We want the volume per atom of Ba2ScNbO6 (P4/mmm) to be 14.03 Å³, give or take 0.01 Å³. The setting we change is the strain along [110] under uniaxial stress. Each run is an r2SCAN calculation in VASP 6.6.1. Only a fixed set of settings can be run: -0.5, 0, +0.5 and +1 %.

First run: at 0 %, we get 14.07 Å³.

With the value too high, we look to what we know: stretching a crystal usually gives it more volume. This points to −0.5 %, which gives 14.03 Å³. That falls within the tolerance. We are done after two runs.